This search covers 8 crystals of space group Immm. The goal is a band gap of 1.594 eV within 0.080 eV, and we calculate candidates one at a time using PBEsol in CP2K 2026.2. The crystal structures used here had been relaxed beforehand with r2SCAN. For every candidate, the mean atomic mass is known in advance. Here they are:

\begin{tabular}{lr}
\hline
candidate & mean atomic mass (u) \\
\hline
Na2NiO2 & 27 \\
Ba3Al2Si2 & 75 \\
RbK2Cl3 & 45 \\
ZrSi2O6 & 27 \\
Hf2Ti3N5 & 57 \\
TiSi2GeO8 & 25 \\
Sr3Al2Si2 & 53 \\
Ca3Al2Si2 & 33 \\
\hline
\end{tabular}

In earlier results for crystals of space group Immm, the ones whose mean atomic mass is higher mostly have a band gap that is smaller, so the mean atomic mass is a useful guide here. We start with Sr3Al2Si2, which gives a band gap of 0.000 eV. That is too low, so a crystal with a lower mean atomic mass is next: Ca3Al2Si2, whose mean atomic mass is 33 u. It gives 0.000 eV. Below the target. TiSi2GeO8 has a lower mean atomic mass, 25 u, and gives 1.579 eV. This crystal meets the requirement, which finishes the search after three runs.